Setting the strain along [110] under uniaxial stress for a given band gap of HfO2 (P4_2/mnm)

It is to be determined at which strain along [110] under uniaxial stress a band gap of 3.93 eV ± 0.01 eV is obtained for HfO2 (P4_2/mnm). PBE calculations are run in FLEUR MaX-R8.1 for this. The crystal structures had been relaxed with PBEsol before these calculations. Runs may be carried out at 0, +1, +2 and +3 %, and at no other settings.

A starting run at 0 % yields 4.05 eV. Too high a value was returned by the first run, made at an extreme setting. This left settings on a single side, of which +1 % was taken next. It gave 4.00 eV. The linear estimate from the last two runs is about +2.4 %. At +2 %, the closest setting available, 3.97 eV is obtained. A straight line through the last two runs reaches the target at about +3.3 %. The nearest available setting, +3 %, gives 3.93 eV. Since the tolerance is satisfied, the search stops at this point, after four runs.